Choice of share of Co replaced by Ru for a set lattice parameter a of AlCo (CsCl type)

This entry seeks the share of Co replaced by Ru at which AlCo (CsCl type) has a lattice parameter a of 2.844 Å. A deviation of 0.002 Å is accepted. The runs use PET-OMAD-S in UPET. Each run must use one of the settings 0, 6.25, 12.5 and 25 %.

The first run, at 6.25 %, gives 2.833 Å. This is too low. One run does not show which way to go. A second run at 0 % gives 2.822 Å. The last two runs define a straight line. It meets the target at about 12.5 %. At 12.5 %, the nearest setting, the value is 2.844 Å. This value counts as a match for the target of 2.844 Å. The search ends here.